**Selection of a candidate from crystals that contain gallium on the basis of effective hole mass**

We sought, among 13 crystals that contain gallium, a crystal with an effective hole mass of 0.93 mₑ, within 0.09 mₑ. The effective hole mass was calculated for one candidate at a time with revTPSS in VASP 6.6.1. Earlier calculations provide the band gap for every candidate. These values are collected in the following table.

```
candidate     structure  band gap (eV)
Sc3GaN4           P-43m            1.9
GaInP2            P-4m2            1.0
Ga3In3WO12           R3            2.1
LuAlGa2O6            R3            3.4
YAlGaN3            Imm2            1.4
Ga3InSbP3            Cm            0.5
Ga6In2SbAsP6         P1            0.7
Al2GaBN4          I-42m            3.0
Sc4AlGaN6          Cmmm            0.4
Al2GaN3          I4/mmm            2.7
GaAl3N4           P-43m            3.3
Sc2GaN3          I4/mmm            0.4
Ga2AsP            P-4m2            1.2
```

Earlier results for crystals that contain gallium show that those with a larger band gap mostly have a larger effective hole mass, and this trend was used to guide the choice of candidates.

1. The first calculation, for Al2GaN3, yields an effective hole mass of 0.73 mₑ.
2. This is too low, so a crystal with a larger band gap was chosen next: Al2GaBN4, with a band gap of 3.0 eV. It gives 0.58 mₑ.
3. That Al2GaBN4 lies further from the target than expected shows that the band gap is not all that matters. Since the result is too low, a candidate with a larger band gap was selected, namely GaAl3N4 (3.3 eV), which gives 0.99 mₑ.

The search thus ends with this crystal, whose value agrees with the target of 0.93 mₑ within the tolerance.